For NbRuO4 (Cmmm), the question was which pressure would bring the lattice parameter c to 3.117 Å, within 0.001 Å. Runs with PET-OMat-S in UPET were made to settle it. The available settings were 0, 5, 10 and 15 GPa, and no calculations were made between or beyond them.

At 0 GPa, the first calculation gave 3.142 Å.

At this stage the value was too high. It is known that pressure usually shortens the lattice parameters. The search therefore continued with 5 GPa, and the result was 3.134 Å.

Treating the last two results as lying on a straight line gave an estimate of about 15.6 GPa, so the next run was made at 15 GPa, yielding 3.117 Å.

The value was within the tolerance of the target, which ended the search.